To find which of 12 crystals of space group Pmm2 reaches a mean nearest-neighbour distance of 2.881 Å (within 0.030 Å), I ran PBE in the unnamed code on one candidate after another. For each candidate I already had the mean atomic mass, shown in this table.

| candidate | mean atomic mass (u) |
|---|---|
| ZrVN2 | 42.5 |
| ZnCd3Se2S2 | 78.1 |
| GeSnPbC | 102.6 |
| TiSnPb2O6 | 67.7 |
| AlAg6Pb | 110.2 |
| KLaHf2O6 | 63.1 |
| Si7C | 26.1 |
| Zn2Cd2GePbO8 | 54.5 |
| Zr2HfSiO8 | 43.1 |
| Zr3HfSe8 | 90.3 |
| Co5Pd3Si2Ge2 | 67.9 |
| YAlIn2N4 | 50.2 |

For crystals of space group Pmm2, earlier results show that those with a higher mean atomic mass mostly have a larger mean nearest-neighbour distance, so I used that to guide the choice.

I began with TiSnPb2O6. Its mean nearest-neighbour distance comes out at 2.061 Å. That is too low. The next candidate has a higher mean atomic mass. It is AlAg6Pb, at 110.2 u, and it gives 2.895 Å. That matches 2.881 Å, so this is the crystal I was after, found in two runs.